The task is to find a crystal among 8 single layers whose electron affinity is 4.361 eV. A deviation of 0.100 eV is allowed. We calculate one candidate after another with MS2 in VASP 6.6.1. The atomic positions and cells had already been relaxed with PBEsol.

We start from known values. The table shows the band gap of each candidate, taken from earlier calculations.

| candidate | band gap (eV) |
|---|---|
| SrSbSe3 | 1.749 |
| BiSbS3 | 0.905 |
| BiSbSe3 | 0.755 |
| BN | 4.919 |
| AlBN2 | 3.665 |
| BiSbTe3 | 0.876 |
| AlB3N4 | 4.351 |
| In2TeS | 1.850 |

The choice is guided by earlier results for single layers. In those, the band gap and the electron affinity mostly move in opposite directions. A larger band gap therefore points to a smaller electron affinity.

BiSbS3 is calculated first. Its electron affinity is 5.058 eV.

We are above the target. Next is SrSbSe3, with a larger band gap of 1.749 eV. Its result is 4.406 eV.

The tolerance is met. We have found the crystal we were looking for.